The question is this. At which biaxial strain in the (0001) plane does the band gap of Zn3SeS2 (P3m1) reach 1.260 eV, within 0.004 eV? We answer it with calculations using PBE in VASP. Only a fixed set of settings can be run: 0, +1.5, +3 and +4.5 %.

Our first run is at 0 %. It yields 1.310 eV.

The first setting tried was the outermost one available. The value it produced was too high. Only one direction is left open. The next run uses +3 % and returns 1.263 eV. This meets the target of 1.260 eV within the tolerance. The search took two runs.